This search varies the strain along [0001] under uniaxial stress for BaAlGeH (P3m1) until its density comes within 0.005 g/cm³ of 4.771 g/cm³. Each run uses PBEsol in Quantum ESPRESSO. Runs are possible only at -1.6, -0.8, 0, +0.8 and +1.6 %.

The first run, at +1.6 %, gives 4.717 g/cm³. Because stretching a crystal usually lowers its density, a value that is too low calls for a step toward 0 %. That run yields 4.770 g/cm³. The value falls within the tolerance. No further run is needed.